### Control of density in VWO4 (Cmmm) by strain along [100] under uniaxial stress

The objective is a density of 7.99 g/cm³ for VWO4 (Cmmm), to within 0.01 g/cm³, by adjusting the strain along [100] under uniaxial stress. Each run is a PBEsol calculation in VASP. Only the following settings can be evaluated: -3, -2, -1 and 0 %.

At 0 %, the initial run gives 7.95 g/cm³. The value so far is too low. Since stretching a crystal usually lowers its density, the next run uses −2 %, which gives 8.02 g/cm³.

A straight line through the last two runs reaches the target at about −1.1 %. The nearest available setting is −1 %, which gives 7.99 g/cm³. This meets the tolerance, and the search is complete after three runs.